Let us ask at what pressure the effective hole mass of Li4GeCO6 (C2) equals 1.97 mₑ, allowing a tolerance of 0.04 mₑ. The answer comes from calculations with r2SCAN, made in the unnamed code. Only a discrete set of settings can be examined here, namely 0, 4, 8, 12 and 16 GPa.

A first calculation at 0 GPa yields 2.30 mₑ.

The first run used a setting at one end of the available range, and its value came out too high. Only the settings on one side of it therefore remain, and the next is 4 GPa, which gives 1.94 mₑ.

This is close enough to the target, and no further run is needed.

Exactly 1.97 mₑ would lie, by interpolation between the runs, at about 3.67 GPa.